# Finding the strain along [110] under uniaxial stress that gives TiNbN2 (P4/mmm) a chosen uniaxial stress

Which strain along [110] under uniaxial stress gives TiNbN2 (P4/mmm) a uniaxial stress of 2.3 GPa? A deviation of up to 0.5 GPa is accepted. The uniaxial stress is calculated with PET-MAD-S 1.6 in UPET 0.3.1. Calculations can be done for -1, -0.5, +0.5 and +1 % and for no other setting.

The first setting tried is −1 %. It yields −5.5 GPa. So far the result is too low. We know that more stretching needs more tensile stress. That points to +0.5 %, which gives 2.4 GPa. That is within the tolerance, so no further run is needed. Total: two runs.